Target mean nearest-neighbour distance of Ta4MoS10 (single layer): determination of the required biaxial strain in its plane

For Ta4MoS10 (single layer), the biaxial strain in its plane giving a mean nearest-neighbour distance of 2.4639 Å within 0.0010 Å is located with PBE calculations in the unnamed code. Only 0, +0.8, +1.6 and +3.2 % are supported as settings for new runs.

A first run is made at +1.6 %, giving 2.4709 Å.

It is known that stretching a crystal usually moves its atoms apart. With the current value too high, +0.8 % was therefore chosen next, and 2.4645 Å was obtained.

This result lies within the tolerance of the target value, so no further runs were made.